Which biaxial strain in the (0001) plane gives Al2AsP (P3m1) a band gap of 1.547 eV? A deviation of up to 0.005 eV is accepted. The band gap is calculated with PBEsol+D3(BJ) in Quantum ESPRESSO 7.5. Runs are possible only at 0, +1.2, +2.4 and +3.6 %.

The first setting tried is 0 %. It yields 1.559 eV.

The value from the first run is too high. That run used an extreme setting, so every remaining setting lies on one side. We try +2.4 % next and get 1.481 eV.

The runs at 0 % and +2.4 % lie on either side of the target. A run at +1.2 %, between them, gives 1.547 eV.

This meets the target, 1.547 eV, within the tolerance. The search took three runs.